We search 15 crystals of four elements for one with a refractive index at 589 nm of 3.6 to within 0.1, running r2SCAN calculations in VASP one candidate at a time. Earlier work has given us the minimum direct gap for all candidates, shown in the following table.

```
candidate,structure,minimum direct gap (eV)
LuScC3N6,Cm,2.601
CuSiSbS,R3m,1.166
Mg2Zn3TeS4,R3m,0.695
CuSiBiS,R3m,0.723
MgBe3Ge4P8,C2,1.440
La2ScAlO6,R-3,4.953
LaScAl2O6,P-3m1,4.266
CaNbVO6,Cm,2.888
ZnBeSn2As4,I-42m,0.591
CuSeCN,P6_3mc,2.174
ScAg2BiS4,P2/m,1.639
TaAlSn2O6,Fm-3m,2.241
LaYAl2O6,P-3m1,4.399
TaInSn2O6,Fm-3m,2.295
ScInC3N6,Cm,2.331
```

We let earlier results for crystals of four elements guide the choice. In those, the ones with a larger minimum direct gap mostly have a lower refractive index at 589 nm.

The search begins with ScInC3N6, which gives 2.5.

The value falls short, so we look for a smaller minimum direct gap. ZnBeSn2As4 has 0.591 eV and gives 4.2.

Linear estimate from the last two results: a minimum direct gap of about 1.205 eV. The nearest remaining candidate is CuSiSbS, with 1.166 eV, and it gives 3.8.

A linear estimate from the last two results points to a minimum direct gap near 1.453 eV. Among those left, MgBe3Ge4P8 is closest with 1.440 eV, and its result is 3.6.

This is close enough, so the search ends with this crystal after four runs.